# The band gap of MgSnO2 (Imma) as a function of pressure

We want to find the pressure at which MgSnO2 (Imma) has a band gap of 1.22 eV, to within 0.04 eV. The calculations use PBE+D3(BJ) in VASP 6.6.1. Keep in mind that the runs are limited to 0, 2, 4 and 8 GPa.

A first run at 0 GPa comes out at 1.60 eV. We started at the edge of the range and landed too high. From here the search can only go one way, so we try 2 GPa. This gives 1.34 eV. The direction was right, but we are not there yet. At 4 GPa, further on, we get 1.12 eV. So the search ends without a match. Between 2 GPa and 4 GPa the result crosses 1.22 eV, yet both results miss the tolerance. We report 4 GPa, which gives 1.12 eV, as the closest. A linear estimate puts the target at about 3.1 GPa.

Here are all of these runs together, in the order in which we did them.

\begin{tabular}{lr}
\hline
pressure (GPa) & band gap (eV) \\
\hline
0 & 1.60 \\
2 & 1.34 \\
4 & 1.12 \\
\hline
\end{tabular}